Using UPET with PET-MAD-S 1.6, we calculate the Young's modulus of 12 crystals of four elements one by one until one comes to 128.7 GPa, within 10.0 GPa. Known values of the volume per atom, from earlier calculations, are as follows:

| candidate | volume per atom (Å³) |
|---|---|
| TiWMoC2 (R3m) | 11.64 |
| CsPbICl2 (Pmmm) | 41.24 |
| ZrNbCN (P3m1) | 11.69 |
| Mg2ZnCdSe4 (Pm) | 26.01 |
| MgSnAsP (I2_12_12_1) | 26.46 |
| Y2ScIn3N6 (Pm) | 15.29 |
| Ga6AsP4N (P1) | 18.87 |
| KNa3Al2In2 (P-4m2) | 24.31 |
| NbVMo2O8 (P2/m) | 10.82 |
| CsTi2PC (P4mm) | 24.40 |
| LiScI2N2 (P2_1/c) | 28.39 |
| Li6WSnS8 (P-42m) | 27.32 |

For crystals of four elements, earlier results link a larger volume per atom to a lower Young's modulus in most cases. Candidates are picked with this in mind.

Starting with KNa3Al2In2, we obtain 37.1 GPa.

This is too low, so the next candidate has a smaller volume per atom: Y2ScIn3N6, with 15.29 Å³. It gives 157.1 GPa.

Linear estimate from the last two results: a volume per atom of about 17.42 Å³. The nearest remaining candidate, Ga6AsP4N at 18.87 Å³, gives 134.3 GPa.

This is within the tolerance, so this crystal is the one sought.